# Screening crystals of the CsCl type by volume per atom

Among 15 crystals of the CsCl type, which one reaches a volume per atom of 11.373 Å³, within 0.500 Å³? Calculations with LDA in VASP 6.6.1 go through them one at a time. Already known for all candidates is the mean atomic mass, listed below.

```
candidate  mean atomic mass (u)
SrHg                     144.11
BePd                      57.72
AuPt                     196.03
ZnNi                      62.04
CaPd                      73.25
ErCd                     139.83
GaRu                      85.40
AlFe                      41.41
GdAg                     132.56
AlAg                      67.43
MgPd                      65.36
AlRu                      64.03
HfAu                     187.73
TiOs                     119.05
CaHg                     120.33
```

Earlier results for crystals of the CsCl type show that those with a higher mean atomic mass mostly have a larger volume per atom, which helps guide the choice.

First up is CaPd, which gives 19.980 Å³. The result is above the target. Moving to a lower mean atomic mass, we try AlFe (41.41 u), which gives 11.232 Å³. This crystal meets the target, so the search is done.